We look for the pressure at which ScAlO3 (R32) has a band gap of 4.407 eV. A deviation of up to 0.004 eV is accepted. Each run is a revPBE calculation with SIESTA. The list of possible settings is fixed: 0, 2, 4 and 8 GPa. Runs at other settings are not possible.

We start at 0 GPa. The result is 4.322 eV. Run one sat at the edge of the available settings. The value it gave was too low. So the search can only move one way from here. Next up is 4 GPa, which gives 4.367 eV. A straight line through the last two runs reaches the target at about 7.6 GPa. The nearest available setting is 8 GPa, which gives 4.405 eV. This value is close enough to the target of 4.407 eV. The search took three runs.